**Selecting among films that contain iron by maximum atomic spin moment**

Which of 13 films that contain iron has a maximum atomic spin moment of 3.74 μB, within 0.06 μB? Calculations in SIESTA with PBEsol answer this, one candidate after another.

For each candidate, earlier calculations provide the mean nearest-neighbour distance. The table collects these values.

| candidate | crystal structure | film | mean nearest-neighbour distance (Å) |
|---|---|---|---|
| Fe3Co5W2(010) | – | 10 Å, W at the surface | 2.4316 |
| Fe2Co(100) | Fmmm | 7.0 Å | 2.3613 |
| KFe2As2(101) | I4/mmm | 7.1 Å | 2.5111 |
| Mn2FeNi(110) | P4mm | 3.5 Å | 2.4049 |
| FeNi2(110) | – | 7 Å, Fe at the surface | 2.3899 |
| LaFe2BiP(101) | – | 7 Å, Bi at the surface | 2.4316 |
| MnFe2Ni2(110) | – | 8 Å, Mn at the surface | 2.3530 |
| FeCoNi(11-20) | P3m1 | 3.7 Å | 2.3221 |
| Fe3Ni2(110) | I4/mmm | 3.5 Å | 2.3851 |
| CrFeNiO3(001) | – | 13 Å, Cr at the surface | 2.0778 |
| Fe2NiO3(001) | – | 13 Å, Fe at the surface | 2.0582 |
| FeNi(101) | P4/mmm | 12.1 Å | 2.4433 |
| FeNi2Pt(110) | Pmmm | 4.2 Å | 2.4275 |

We use a rule from earlier results for films that contain iron. In these crystals, the maximum atomic spin moment mostly falls as the mean nearest-neighbour distance rises. So a larger mean nearest-neighbour distance points to a smaller maximum atomic spin moment.

First, FeNi2(110) is calculated. Its maximum atomic spin moment is 2.99 μB. The result is too low. The search moves to a smaller mean nearest-neighbour distance. The next candidate is CrFeNiO3(001), at 2.0778 Å. It yields 3.57 μB. This result is too low. A crystal with a smaller mean nearest-neighbour distance is tried next. That is Fe2NiO3(001), with a mean nearest-neighbour distance of 2.0582 Å. It gives 3.71 μB. The result lies within the tolerance. So this is the crystal sought.